Among 9 crystals that contain tin, the one with a maximum zone-centre phonon frequency without LO shift of 747.17 cm⁻¹, within 20.00 cm⁻¹, was sought by calculating one candidate after another with PBE in the unnamed plane-wave code. The table below lists the volume per atom of each candidate, as known from earlier calculations.

| candidate | structure | volume per atom (Å³) |
|---|---|---|
| Ge3Sn | P-6m2 | 26.9 |
| SrSnO3 | I4/mcm | 13.7 |
| VSn2SbO6 | Amm2 | 18.0 |
| SrSn2PbO6 | Pmm2 | 14.1 |
| Ti2Sn3O10 | P-42_1m | 11.8 |
| BaCaSn2O6 | P4/mmm | 14.0 |
| K2SnPbBr6 | P4/mmm | 41.6 |
| GeSn2C | P-4m2 | 22.6 |
| CoSn | NiAs type | 17.5 |

The choice of candidates was guided by a trend seen earlier for crystals that contain tin: where the volume per atom is larger, the maximum zone-centre phonon frequency without LO shift is mostly lower.

Starting with GeSn2C, the calculation yields 454.89 cm⁻¹. As the result falls short of the target, Ti2Sn3O10, with a smaller volume per atom of 11.8 Å³, is calculated next and gives 732.78 cm⁻¹. This crystal meets the target within the tolerance and ends the search.